### Crystals of space group P6_3mc: selection of a candidate by minimum direct gap

The question addressed is which of 12 crystals of space group P6_3mc reaches a minimum direct gap of 2.0 eV, within 0.1 eV. The minimum direct gap is obtained candidate by candidate from G0W0@PBE calculations in VASP. Prior to these calculations, all structures were relaxed with PBE.

The candidates are listed below together with their mean atomic mass, which is known beforehand.

```
candidate  mean atomic mass (u)
TaGaC2                    68.67
LiCoO2                    24.47
CdHOF                     37.10
TiSiC2                    24.99
SiGe                      50.36
HfC                       95.25
HfSiC2                    57.65
GeSiC2                    31.18
CdHClO                    41.22
CdHBrO                    52.33
CaHClO                    23.13
ZrSiC2                    35.83
```

In earlier results for crystals of space group P6_3mc, the crystals with a higher mean atomic mass mostly have a smaller minimum direct gap. The search makes use of this. For TiSiC2, the first candidate, the minimum direct gap comes out as 1.7 eV. This is too low, so a crystal with a lower mean atomic mass is taken next. The choice is CaHClO, with a mean atomic mass of 23.13 u, and it gives 7.7 eV. The value is above the target. A higher mean atomic mass is therefore sought, and LiCoO2 (24.47 u) is calculated next, giving 2.0 eV. This result matches the target within the tolerance, so the crystal is the one being looked for. The search required three runs.